Using UPET and PET-MAD-S 1.6+D3(BJ), we look for the biaxial strain in the (10-10) plane at which the calculated in-plane stress of Ga5InN6 (P31m) equals -6.88 GPa, allowing a deviation of 0.70 GPa. For this task, the runs have been set up at -2, -1, +1 and +2 % and at no other settings.

At -1 %, where we start, the calculation gives -3.52 GPa.

Since the value is too high and more stretching needs more tensile stress, there is no need to test settings on the other side. The next run, at -2 %, produces -7.13 GPa.

This lies within the tolerance of the target, so the search ends here.